## Maximum zone-centre phonon frequency without LO shift among crystals of four elements

We calculate the maximum zone-centre phonon frequency without LO shift of 10 crystals of four elements one after the other with SevenNet-l3i5 in SevenNet, until a value lies within 20.00 cm⁻¹ of 1022.24 cm⁻¹. Earlier calculations give the bulk modulus of each candidate, listed below.

| candidate | structure | bulk modulus (GPa) |
|---|---|---|
| Ba2TaGaO6 | Fm-3m | 148.4 |
| FeCo6RuSi8 | R3 | 200.3 |
| Li2Zn2GaSb | Pm | 38.4 |
| LuTaSi2O8 | I-4m2 | 220.0 |
| Sr2GePbO6 | Fm-3m | 128.4 |
| Zr2V2SiGe | P4mm | 136.2 |
| HfTi4CrN6 | P3m1 | 224.7 |
| MgZn2CdSe4 | P3m1 | 48.0 |
| Ti2NbCN2 | I4mm | 264.7 |
| Cu2AgAuSn4 | P3m1 | 67.8 |

For crystals of four elements, earlier results indicate that the maximum zone-centre phonon frequency without LO shift is mostly higher where the bulk modulus is higher. The choice of candidates follows this trend.

The search begins with Sr2GePbO6, which gives 709.61 cm⁻¹. That is too low, so a crystal with a higher bulk modulus comes next: LuTaSi2O8, with a bulk modulus of 220.0 GPa. It gives 1031.10 cm⁻¹. This crystal meets the target of 1022.24 cm⁻¹, and the search stops here.